The question was at which pressure the lattice parameter c of CuAuPd2Sn2 (P-3m1) would reach 5.421 Å, within 0.006 Å, and we answered it with r2SCAN calculations in the unnamed code. Only the settings 0, 2.5, 5, 7.5 and 10 GPa are admissible for the calculations.

Our first try was at 0 GPa, which came out at 5.537 Å. At this point the value was too high. We knew that pressure usually shortens the lattice parameters, so we moved to 5 GPa, which gave 5.474 Å. Going by a straight line through the two latest results, the target sat at roughly 9.2 GPa. The closest setting on offer was 10 GPa, which came out at 5.421 Å. This result was close enough to the target of 5.421 Å, and the search ended after three runs.